Searching among crystals that contain tin for a chosen maximum zone-centre phonon frequency without LO shift

We look for a crystal with a maximum zone-centre phonon frequency without LO shift of 385.6 cm⁻¹, within 20.0 cm⁻¹, among 11 crystals that contain tin. Each candidate is calculated separately with PBEsol, using the unnamed plane-wave code. For each candidate, the mean nearest-neighbour distance has been computed before. The following table lists these values.

```
candidate             mean nearest-neighbour distance (Å)
Ba4Zr3SnO12 (P4/mmm)                                2.247
NiSn (Pnma)                                         2.519
In2Ni3Sn (P6/mmm)                                   2.597
ZnCu2SnSe3S (Cm)                                    2.341
Ca6SiSnN2 (Fm-3m)                                   2.595
GaAgSnS4 (I-4)                                      2.338
AlCu2Sn3 (Fmm2)                                     2.739
Sn3Te2S (P-3m1)                                     3.017
Ge2SnS3 (P-3m1)                                     2.713
Si2GeSn (R3m)                                       2.446
Ba3Ti2SnO9 (Cmm2)                                   2.104
```

Previous work on crystals that contain tin indicates that a larger mean nearest-neighbour distance usually accompanies a lower maximum zone-centre phonon frequency without LO shift. This relation helps decide which candidate to try next.

1. The first candidate is Ba4Zr3SnO12, and its maximum zone-centre phonon frequency without LO shift comes out as 719.4 cm⁻¹.
2. As the result exceeds the target, we turn to a crystal with a larger mean nearest-neighbour distance, namely Ge2SnS3 (2.713 Å), which yields 248.3 cm⁻¹.
3. A straight line through the last two results puts the target at a mean nearest-neighbour distance of about 2.577 Å. Of the candidates left, Ca6SiSnN2 (2.595 Å) comes nearest, and it gave 395.4 cm⁻¹.

This crystal is therefore the one that was looked for, and the search ends here.